Which of 9 crystals of the NiAs type has a minimum optical phonon frequency of 169.6 cm⁻¹, within 3.0 cm⁻¹? The minimum optical phonon frequency is calculated with HISS in the unnamed code, one candidate at a time. The mean nearest-neighbour distance of each candidate is known from earlier calculations:

```
candidate  mean nearest-neighbour distance (Å)
TiGe                                      2.60
TiS                                       2.45
AuSn                                      2.83
NbS                                       2.50
NbSe                                      2.62
NbTe                                      2.78
TiSn                                      2.80
TiSi                                      2.64
NbN                                       2.19
```

For crystals of the NiAs type, earlier results suggest that mean nearest-neighbour distance and minimum optical phonon frequency move in opposite directions: a larger mean nearest-neighbour distance usually means a lower minimum optical phonon frequency. This is how the candidates are chosen.

First calculated: AuSn, giving 52.4 cm⁻¹.

Since the value lies below the target, we take TiS, whose mean nearest-neighbour distance is smaller at 2.45 Å. Its result is 266.6 cm⁻¹.

From the last two results, a straight line meets the target at a mean nearest-neighbour distance of roughly 2.62 Å. Among those left, NbSe is nearest with 2.62 Å, and its result is 142.6 cm⁻¹.

Through the last two results a straight line suggests a mean nearest-neighbour distance near 2.58 Å. TiGe, at 2.60 Å, is the nearest of the remaining candidates and gives 168.1 cm⁻¹.

That matches the target 169.6 cm⁻¹ within the tolerance, and the search ends after four runs.